We seek the biaxial strain in the (0001) plane at which Si3N4 (P31c) has an in-plane stress of 2.037 GPa, to within 0.500 GPa, and determine it with PBE calculations in VASP. Only a discrete set of settings can be examined here, namely -1, -0.5, +0.5 and +1 %.

Starting at -1 %, we find -4.790 GPa.

The value so far is too low. Since more stretching needs more tensile stress, the next setting lies on the side that corrects this, and it is -0.5 %. It gives -2.380 GPa.

A straight line through the last two points meets the target at about +0.42 %. The nearest available setting, +0.5 %, yields 2.347 GPa.

With this result inside the tolerance, the search is complete. It took three runs.